### B2PN (P-4m2): finding the strain along [001] under uniaxial stress that gives the wanted elastic constant C13

For B2PN (P-4m2), which strain along [001] under uniaxial stress gives an elastic constant C13 of 113 GPa? A result within 1 GPa counts. We find out with PBEsol in Quantum ESPRESSO. Pick from -1, -0.5, 0, +0.5 and +1 %. Those are the only settings we can run.

The first run, at 0 %, gives 118 GPa. This is above the target. One point alone shows no direction, so we add a run at +1 %. It gives 109 GPa. Draw a straight line through the last two results. It hits the target near +0.56 %. We run at +0.5 %, the closest setting we have, and get 113 GPa. At +0.5 %, the value is 113 GPa. That meets the target of 113 GPa. It took three runs.